Here the task is to find, among 10 crystals that contain copper, a crystal with a formation energy of −0.3431 eV/atom, within 0.0400 eV/atom. The formation energy is calculated in SevenNet with SevenNet-l3i5, candidate by candidate.

The mean nearest-neighbour distance of every candidate is known from previous calculations and is collected in the following table.

\begin{tabular}{lr}
\hline
candidate & mean nearest-neighbour distance (Å) \\
\hline
NiCu2Sb (Heusler) & 2.646 \\
YGaCu2O4 (Imm2) & 1.913 \\
AlCu2Rh (P4/mmm) & 2.554 \\
AlCuIrRu (P4mm) & 2.567 \\
NaCuO (I4/mmm) & 2.023 \\
ZnCu2GeTe4 (Ama2) & 2.593 \\
Al5CuPt (Cm) & 2.593 \\
Ti2AlCu (Pmmm) & 2.705 \\
Zn2CuO3 (Imm2) & 1.983 \\
NiCu (R-3m) & 2.506 \\
\hline
\end{tabular}

Since earlier results for crystals that contain copper mostly pair a larger mean nearest-neighbour distance with a higher formation energy, the candidates are chosen accordingly. For Zn2CuO3, the first candidate, the calculated formation energy is −1.0330 eV/atom. The result is too low. The next candidate therefore has a larger mean nearest-neighbour distance: AlCu2Rh, at 2.554 Å, which gives −0.4221 eV/atom. A linear estimate from the last two results places the target near a mean nearest-neighbour distance of 2.628 Å. The closest remaining candidate is NiCu2Sb, at 2.646 Å, which yields 0.1308 eV/atom. By a linear estimate, a mean nearest-neighbour distance of about 2.567 Å should meet the target. Among the remaining crystals, AlCuIrRu lies nearest with 2.567 Å. Its result is −0.1763 eV/atom. Across four runs, the search narrowed the mean nearest-neighbour distance of the wanted crystal to the interval from 2.554 Å to 2.567 Å, as the results and the guiding rule require. The candidate list holds no untried crystal in that interval, and the search ends without a result. The closest value obtained was that of AlCu2Rh, −0.4221 eV/atom.